The 10 crystals of space group Cc considered here are calculated one at a time with r2SCAN in VASP 6.6.1, until one gives a mean nearest-neighbour distance of 2.29 Å within 0.01 Å.

The following table gives the known mean atomic mass of every candidate.

```
candidate     mean atomic mass (u)
BaPCl                         67.9
AlAgTeS                       73.6
Cu2HgSiTe3Se                 102.2
AlGa2As3                      65.2
SiGeSnS6                      45.8
AlGaTeSeS                     67.1
Mg2HfGeO6                     39.6
SiGeSnTe6                    109.4
CdGeAsP                       72.7
GaInS3                        56.1
```

The choice is guided by earlier results for crystals of space group Cc, in which a higher mean atomic mass is mostly accompanied by a larger mean nearest-neighbour distance.

For AlGaTeSeS, the first candidate, the mean nearest-neighbour distance comes out at 2.38 Å.

The result exceeds the target. The next candidate is therefore GaInS3, whose mean atomic mass is lower at 56.1 u, and it yields 2.29 Å.

That result is within the tolerance, and this crystal is therefore the one sought.